## Candidates for a given volume per atom among crystals of space group P6_3/mmc

Among 9 crystals of space group P6_3/mmc, a crystal with a volume per atom of 12.21 Å³, within 0.50 Å³, is sought. Candidates are calculated one after the other with r2SCAN in VASP 6.6.1. Each candidate is listed below with its mean atomic mass, which was known beforehand.

```
candidate,mean atomic mass (u)
Zr2SeC,68.4
BaNbO3,55.6
Zr3CN2,52.3
PbS,119.6
SrTiO3,36.7
Na3As,36.0
Nb2MnCo3,69.6
InSiPb,116.7
TaGe,126.8
```

In choosing candidates, use is made of earlier results for crystals of space group P6_3/mmc, in which a larger volume per atom was mostly found where the mean atomic mass was higher.

1. A first calculation was made for BaNbO3, giving 14.17 Å³.
2. The last result lies above the target, which points to a crystal with a lower mean atomic mass. Zr3CN2, at 52.3 u, produces 12.41 Å³.

This is the crystal that was looked for, and no further candidates are examined. In total, two runs were required.